We look for the pressure at which the lattice parameter a of W3Si4Ge2 (Cm) reaches 8.544 Å, within 0.004 Å, and answer this with r2SCAN calculations in VASP. We restrict the search to 0, 2, 4 and 8 GPa, since the setup allows runs at these settings only.

The first run, at 8 GPa, gives 8.480 Å.

The result so far is too low. Since pressure usually shortens the lattice parameters, the search moves to 2 GPa, which gives 8.544 Å. The value is close enough to 8.544 Å, so no further runs follow.